We look for a crystal among 12 crystals of the Cu3Au type whose maximum zone-centre phonon frequency without LO shift is 128.84 cm⁻¹, to within 8.00 cm⁻¹. Each candidate is calculated in turn with SevenNet-l3i5, using SevenNet 0.13.0.

For each candidate, the volume per atom is already known from previous calculations. The values are:

```
candidate,volume per atom (Å³)
Pd3Ru,14.998
Fe3Si,11.147
ZrNi3,13.150
GaFe3,12.193
ScIn3,23.338
ZnAg3,17.200
ZnAu3,17.235
ZnCu3,12.341
Ni3Pd,12.140
YPt3,17.605
Cu3Au,13.430
AlFe3,12.131
```

For crystals of the Cu3Au type, previous results indicate that the maximum zone-centre phonon frequency without LO shift is mostly lower where the volume per atom is larger. This trend is used to choose candidates. The first candidate is Ni3Pd, and its maximum zone-centre phonon frequency without LO shift comes out as 235.58 cm⁻¹. This is too high, so a crystal with a larger volume per atom is next: YPt3, whose volume per atom is 17.605 Å³. It gives 193.65 cm⁻¹. Since the value is too high, the next candidate is ScIn3, with a larger volume per atom of 23.338 Å³. Its result is 133.32 cm⁻¹. It matches the target of 128.84 cm⁻¹ within the tolerance, and the search stops after three runs.